At which pressure does the volume per atom of Cs2BaZrS4 (P-3m1) reach 29.8 Å³, within 0.1 Å³? Calculations with CHGNet 0.3.0 in the chgnet package are used to answer this question. Within this study, a crystal can be computed at 0, 0.5, 1 and 2 GPa only.

At 1 GPa, the starting point, the calculation returns 30.5 Å³.

It is well established that pressure lowers the volume per atom. As the current result was too high, the setting 2 GPa was the sensible next choice, and it returned 29.7 Å³.

The result falls within the tolerance, which concludes the search.